The goal is a crystal with a density of 5.6 g/cm³, within 0.1 g/cm³. The candidates are 8 crystals of space group R-3m. We compute them one after another with PBE in the unnamed plane-wave code.

We list the candidates together with their known mean atomic masses.

| candidate | mean atomic mass (u) |
|---|---|
| AlAs2 | 58.9 |
| PdB3 | 34.7 |
| Se | 79.0 |
| Y | 88.9 |
| Ta4W | 181.5 |
| TaAl3O | 55.6 |
| Bi2Se3 | 131.0 |
| LuAgTe2 | 134.5 |

Among crystals of space group R-3m, those with a higher mean atomic mass mostly have a higher density, according to earlier results. The search uses this trend.

1. We start with LuAgTe2, which gives 7.8 g/cm³.
2. This exceeds the target. The next candidate has a lower mean atomic mass. We choose Y, with 88.9 u, which yields 4.6 g/cm³.
3. The value lies below the target, so we move to a higher mean atomic mass. Bi2Se3 has 131.0 u and gives 6.9 g/cm³.

A total of three runs did not yield the wanted crystal. The search rule, together with these results, points to a mean atomic mass between 88.9 u and 131.0 u. None of the untried candidates has a mean atomic mass within these bounds. The result closest to the target was that of Y, at 4.6 g/cm³.